We search 11 films with (110) faces for a crystal with a work function of 3.4 eV, accepting deviations up to 0.1 eV. Each candidate is calculated separately with PBE in CP2K. The following table lists the mean nearest-neighbour distance of each candidate, as known from earlier calculations.

```json
[
  {"candidate": "LiPb(110)", "crystal structure": "CsCl type", "film": "22.7 Å", "mean nearest-neighbour distance (Å)": 3.094},
  {"candidate": "ZrTiN2(110)", "crystal structure": "P4/mmm", "film": "4.5 Å", "mean nearest-neighbour distance (Å)": 2.126},
  {"candidate": "TiAlCoRh(110)", "crystal structure": "P4mm", "film": "4.2 Å", "mean nearest-neighbour distance (Å)": 2.448},
  {"candidate": "Al4Ni(110)", "crystal structure": "I4/m", "film": "17.3 Å", "mean nearest-neighbour distance (Å)": 2.553},
  {"candidate": "ZnNi(110)", "crystal structure": "P4/mmm", "film": "9.6 Å", "mean nearest-neighbour distance (Å)": 2.494},
  {"candidate": "HfTiN2(110)", "crystal structure": "P4/mmm", "film": "6.5 Å", "mean nearest-neighbour distance (Å)": 2.138},
  {"candidate": "TiNbSi4(110)", "crystal structure": "F222", "film": "6.2 Å", "mean nearest-neighbour distance (Å)": 2.456},
  {"candidate": "HfN(110)", "crystal structure": "rock salt", "film": "6.4 Å", "mean nearest-neighbour distance (Å)": 2.185},
  {"candidate": "In2SbN(110)", "crystal structure": "–", "film": "9 Å, N at the surface", "mean nearest-neighbour distance (Å)": 2.418},
  {"candidate": "NbO(110)", "crystal structure": "–", "film": "8 Å, Nb at the surface", "mean nearest-neighbour distance (Å)": 2.071},
  {"candidate": "NbC(110)", "crystal structure": "zinc blende", "film": "8.6 Å", "mean nearest-neighbour distance (Å)": 2.043}
]
```

Earlier results for films with (110) faces show that those with a larger mean nearest-neighbour distance mostly also have a larger work function, and this guides the choice of the next candidate.

We begin with ZrTiN2(110), and the calculation gives 2.3 eV. This is too low, so the next candidate should have a larger mean nearest-neighbour distance. We choose Al4Ni(110), whose mean nearest-neighbour distance is 2.553 Å, and obtain 4.3 eV. From the last two results on a straight line, the target lies at about 2.361 Å in mean nearest-neighbour distance. The run on In2SbN(110) (2.418 Å) gives 4.5 eV. Against the expectation, the value for In2SbN(110) lies further from the target, which shows that the mean nearest-neighbour distance does not determine the outcome by itself. We proceed with the search. To bring the value down toward the target, a crystal with a smaller mean nearest-neighbour distance is chosen next: HfTiN2(110), at 2.138 Å, which gives 2.5 eV. By a straight line through the last two results, the target lies near a mean nearest-neighbour distance of 2.264 Å. HfN(110) comes closest among the rest (2.185 Å) and gives 3.4 eV. With this value inside the tolerance, the crystal sought has been found, and the search ends after five runs.